Among 12 crystals of space group Pm, a crystal with a transverse speed of sound of 1.2 km/s within 0.1 km/s is sought. The candidates are calculated one after another with PET-OMat-S in UPET. For each candidate, the mean nearest-neighbour distance obtained in earlier calculations is given in the table below.

| candidate | mean nearest-neighbour distance (Å) |
|---|---|
| HfSi2GeSn2N8 | 1.8475 |
| Mg2Zn2Te2SeS | 2.5323 |
| Ni2PdRuGe4 | 2.4322 |
| MnRhB2P2 | 2.0872 |
| CoPt3Si3Ge | 2.3832 |
| Ru4Si3Ge | 2.4573 |
| Cs4Sn3PbI12 | 3.3277 |
| CoPd3Pt2Si3 | 2.4110 |
| Fe2TeSe3 | 2.3972 |
| AlGa2AsN2 | 2.0162 |
| HfTi2Ni2Si3 | 2.3924 |
| CoRuSiGe | 2.3856 |

Earlier results indicate that, within crystals of space group Pm, the transverse speed of sound mostly falls as the mean nearest-neighbour distance rises: those with a larger mean nearest-neighbour distance have a lower transverse speed of sound. The search was directed on this basis.

Calculation of HfTi2Ni2Si3 as the first candidate yields 2.7 km/s. This result is too high, so a crystal with a larger mean nearest-neighbour distance is taken next: Cs4Sn3PbI12, with a mean nearest-neighbour distance of 3.3277 Å. It gives 1.0 km/s. The value is too low, and Mg2Zn2Te2SeS, having a smaller mean nearest-neighbour distance of 2.5323 Å, is therefore examined. It gives 2.1 km/s. No further crystal was identified. From the results obtained so far and the rule used to guide the search, the desired crystal is expected to have a mean nearest-neighbour distance between 2.5323 Å and 3.3277 Å, yet none of the remaining candidates falls in this interval. The closest value was found for Cs4Sn3PbI12, at 1.0 km/s.